Among 13 crystals that contain vanadium, one is sought whose formation energy lies within 0.100 eV/atom of -2.002 eV/atom. Each candidate is calculated in turn with PBEsol in VASP 6.6.1.

Already available for all candidates is the mean atomic mass, tabulated below.

```
candidate,mean atomic mass (u)
V2Ru3MoSi3 (Amm2),65.0
V3Zn (Pmm2),54.6
Ti5VC6 (C2/m),30.2
YV3Mn3Ge6 (P6mm),64.8
NbVCr2O8 (Pmmm),31.3
V2GeSn (Pmmm),73.3
NaV2HO6 (R3),22.2
ZrTaV2Si4 (Pmm2),60.8
VAu (P4/nmm),124.0
Ti2VCo2Ge (P-6m2),56.2
TaVAl2O8 (P2),34.5
VGaO2 (R-3m),38.2
YVAl6 (Cmcm),37.7
```

For crystals that contain vanadium, previous results show that the formation energy is mostly higher where the mean atomic mass is higher. The next candidate is chosen with this in mind.

The calculation of YVAl6, as first candidate, yields -0.222 eV/atom. Above target. Next: Ti5VC6, lower mean atomic mass (30.2 u). Result: -0.861 eV/atom. Since the value lies above the target, NaV2HO6 is chosen for its lower mean atomic mass of 22.2 u. Its result is -2.010 eV/atom. This is the crystal that was sought, and the search ends.